Matching a required elastic constant C33 within crystals that contain titanium

Among 15 crystals that contain titanium, the aim is an elastic constant C33 of 352.1 GPa (tolerance 20.0 GPa). Candidates are calculated one by one using PET-OMat-S in UPET. Below, each candidate is given with its formation energy from prior calculations.

| candidate | formation energy (eV/atom) |
|---|---|
| Ti4MoN5 (P-6m2) | -1.3247 |
| TiTaN2 (P-6) | -1.3505 |
| Ti3Ta3SiGe2 (P-62m) | -0.5454 |
| Ti6VC2N5 (R3m) | -1.4245 |
| TiCo8W3 (P3m1) | -0.0607 |
| ZrTi2NbN4 (P4/mmm) | -1.5364 |
| TiNb3Co8 (P3m1) | -0.1919 |
| HfTiSi (P4/nmm) | -0.7191 |
| HfTiGe2 (P4/mmm) | -0.5064 |
| TiAl2Ag (I-4m2) | -0.1719 |
| TiNbN2 (P-6m2) | -1.3445 |
| TiTaNb4N6 (P3m1) | -1.0585 |
| Zr2HfTiN4 (P4/mmm) | -1.7706 |
| TiTaNb2N4 (P4mm) | -1.1624 |
| TiMoCN (P4/mmm) | -0.6532 |

Earlier results for crystals that contain titanium show that a higher formation energy mostly goes with a lower elastic constant C33, which guides the choice of candidates.

For Ti4MoN5, the first candidate, the elastic constant C33 comes out as 676.3 GPa. The result exceeds the target. We turn to TiNb3Co8, whose formation energy is higher at -0.1919 eV/atom, and obtain 324.7 GPa. Since the value lies below the target, we choose HfTiGe2, a crystal with a lower formation energy (-0.5064 eV/atom). It returns 252.0 GPa. Against expectation, the value for HfTiGe2 moved away from the target, showing that formation energy is not all that counts. To raise the result, the search moves to a lower formation energy with HfTiSi (-0.7191 eV/atom), which gives 260.0 GPa. The result falls short of the target. We turn to TiTaNb4N6, whose formation energy is lower at -1.0585 eV/atom, and obtain 350.1 GPa. This is the crystal sought, and the search ends after five runs.